I am looking for the biaxial strain in the (0001) plane at which the mean nearest-neighbour distance of AlGaIn6N8 (P3m1) comes to 2.026 Å (within 0.001 Å), using r2SCAN in VASP. For this question I am limited to the settings -1.2, 0, +1.2 and +2.4 %, and I cannot place runs between them.

My first calculation was at +1.2 %. The result is 2.017 Å. The value so far was too low. Since stretching a crystal usually moves its atoms apart, I moved to +2.4 %, on the side this points to, and obtained 2.026 Å. This result lies within the tolerance, and I ended the search at this point.